For As2Se3 (single layer), the task is to find the strain along a shortest lattice vector under uniaxial stress at which the ionisation energy equals 5.162 eV to within 0.005 eV. The runs below are PBEsol calculations done in the unnamed code. Keep in mind that the settings are fixed in advance. Only -1.6, -0.8, 0, +0.8 and +1.6 % can be used.

The search begins with a run at 0 %, which gives 5.216 eV. This is too high, and a single run does not show which way to go. So a second run is made at -0.8 %. It gives 5.187 eV. Following a straight line through the last two points, the target should lie near -1.49 %. So the next run is at -1.6 %, the closest setting, and gives 5.160 eV. Since this is close enough to 5.162 eV, the search is complete.